Target: a density of 5.37 g/cm³ for Sr4ZrTi3O12 (Pmmm), within 0.01 g/cm³. To get there, the pressure is changed and each run is calculated in VASP with PBEsol. The available settings are 0, 2, 4 and 6 GPa, and no others can be run.

First run at 0 GPa: 5.20 g/cm³.
Current value too low. As pressure raises the density, 2 GPa is the setting to try now. It gives 5.26 g/cm³.
Straight-line estimate: 5.7 GPa. The run at 6 GPa, nearest to it, yields 5.37 g/cm³.
Close enough to 5.37 g/cm³. Stopped after three runs.